A target density of 7.458 g/cm³, with a tolerance of 0.009 g/cm³, is set for CoPdSi2 (P2_1). The required biaxial strain in the (100) plane is located by calculations with r2SCAN in VASP 6.6.1. Only the settings 0, +1, +2 and +3 % are available for runs.

At 0 %, a value of 7.510 g/cm³ is obtained in the first run. Because stretching a crystal usually lowers its density, and the value so far is too high, the search was moved to +2 %. A value of 7.389 g/cm³ was found. A straight line through the last two runs reaches the target at about +0.9 %. The nearest available setting, +1 %, gives 7.452 g/cm³. The result is close enough to 7.458 g/cm³, so the search is ended. In total, three runs were made.